Among 11 crystals that contain yttrium, we look for a Debye temperature of 300.2 K, to within 20.0 K, running MACE-MPA-0 in MACE for one candidate after another.

From earlier calculations, each candidate has a known mean nearest-neighbour distance:

\begin{tabular}{lrr}
\hline
candidate & structure & mean nearest-neighbour distance (Å) \\
\hline
Y2Sc2AlInSb6 & P2/m & 2.9917 \\
YScIn2N4 & C2/m & 2.3121 \\
LaYRu4P4 & C2/m & 2.5123 \\
YWO4 & Cmmm & 2.0384 \\
YMg & CsCl type & 3.2969 \\
YPdBi & half-Heusler & 2.9148 \\
LaYTa2O8 & P2 & 2.0061 \\
Y2TaNbO8 & P2 & 1.9939 \\
YSc2Al2Sb5 & R3m & 2.9051 \\
Y2ScN3 & P-3m1 & 2.3791 \\
YAl2GaO6 & R32 & 1.9150 \\
\hline
\end{tabular}

Earlier results for crystals that contain yttrium show that those with a larger mean nearest-neighbour distance mostly have a lower Debye temperature. This guides the choice.

The first candidate is YWO4, and its Debye temperature comes out as 443.1 K. That is too high, so a crystal with a larger mean nearest-neighbour distance is next: Y2ScN3, whose mean nearest-neighbour distance is 2.3791 Å. It gives 685.0 K. Contrary to the rule of thumb, Y2ScN3 takes the result away from the target, showing that mean nearest-neighbour distance is not the whole story. Searching continues. Since the result exceeds the target, YMg follows, with a larger mean nearest-neighbour distance of 3.2969 Å, and yields 313.0 K. This crystal is the one sought, matching 300.2 K. The search ends after three runs.